We have been working through 11 tungsten-doped crystals that contain nitrogen to find one with a change in volume per atom of -1.0 %, within 0.1 %, by calculating the change in volume per atom of each candidate in turn with PET-OMat-S in UPET.

As a starting point, the distance to the site's neighbours of each candidate, obtained in earlier calculations, is given in the table below.

```
candidate	crystal structure	defect	mean distance to neighbours (Å)
NbMoN2	Pmm2	W-doped, cell of 32 atoms	2.192
NbMoCN	R3m	W-doped, cell of 28 atoms	2.111
Hf2Ti3C2N3	R3m	W-doped, cell of 40 atoms	2.218
HfNbN2	P-3m1	W-doped, cell of 32 atoms	2.195
Zr2HfN3	I4/mmm	W-doped, cell of 30 atoms	2.288
VFeN2	P-4m2	W-doped, cell of 32 atoms	1.950
TaMoN2	P-6	W-doped, cell of 36 atoms	2.140
GaN	wurtzite	W-doped, +0.75% biaxial strain in the (0001) plane, cell of 36 atoms	2.033
TiSiN2	R-3m	W-doped, cell of 28 atoms	2.245
Ti5C2N3	C2/m	W-doped, cell of 30 atoms	2.160
ZrHfN2	P-1	W-doped, cell of 32 atoms	2.279
```

Within tungsten-doped crystals that contain nitrogen, earlier results show the distance to the site's neighbours and the change in volume per atom moving in opposite directions for the most part, with a larger distance to the site's neighbours mostly meaning a smaller change in volume per atom, and this informed the order of the search. Our starting point was W-doped TiSiN2, for which the calculation gave 0.8 %. That was higher than wanted, so the search continued with W-doped Zr2HfN3, which has a larger distance to the site's neighbours at 2.288 Å. Its result was -1.0 %. This is the crystal that was sought, so the search ended here after two runs.